### Films with (0001) faces that contain titanium: selection by surface energy

The search covers 8 films with (0001) faces that contain titanium and seeks a surface energy of 2.07 J/m², within 0.05 J/m². Each step is one PBEsol calculation in the unnamed plane-wave code. Table: mean nearest-neighbour distance for each candidate, from earlier calculations.

<table>
<tr><th>candidate</th><th>crystal structure</th><th>film</th><th>mean nearest-neighbour distance (Å)</th></tr>
<tr><td>Ti3Ga(0001)</td><td>P6_3/mmc</td><td>11.5 Å</td><td>2.742</td></tr>
<tr><td>TiZnO3(0001)</td><td>R-3</td><td>9.2 Å</td><td>1.884</td></tr>
<tr><td>TiFeO3(0001)</td><td>R-3</td><td>9.2 Å</td><td>1.891</td></tr>
<tr><td>MgTiO3(0001)</td><td>R-3</td><td>18.5 Å</td><td>1.893</td></tr>
<tr><td>Ti2O3(0001)</td><td>R-3c</td><td>9.3 Å</td><td>1.925</td></tr>
<tr><td>Ti4Al3(0001)</td><td>P6_3/m</td><td>9.0 Å</td><td>2.710</td></tr>
<tr><td>TiNiO3(0001)</td><td>R-3</td><td>4.5 Å</td><td>1.812</td></tr>
<tr><td>Ti(0001)</td><td>P6/mmm</td><td>12.1 Å</td><td>2.630</td></tr>
</table>

The choice uses a trend from earlier results for films with (0001) faces that contain titanium: where the mean nearest-neighbour distance is larger, the surface energy is mostly higher.

1. The first candidate is Ti3Ga(0001). Its surface energy comes out as 2.17 J/m².
2. To lower the result, the next crystal has a smaller mean nearest-neighbour distance: Ti(0001), 2.630 Å, giving 2.05 J/m².

This is the crystal sought, and the search stops here after two runs.